Strain along [001] under uniaxial stress as a control on the density of Sc3InN4 (Cmmm)

For Sc3InN4 (Cmmm), we search for the strain along [001] under uniaxial stress that yields a density of 5.259 g/cm³ within 0.006 g/cm³, running PBE calculations in CP2K 2026.2. We restrict the runs to -2, -1, 0, +1 and +2 %, and no intermediate settings are computed.

The search starts at 0 %, where the result is 5.325 g/cm³.

The value so far is too high. Since stretching a crystal usually lowers its density, the search moves to +2 %, which gives 5.263 g/cm³. This is within the tolerance of the target value, so the search ends.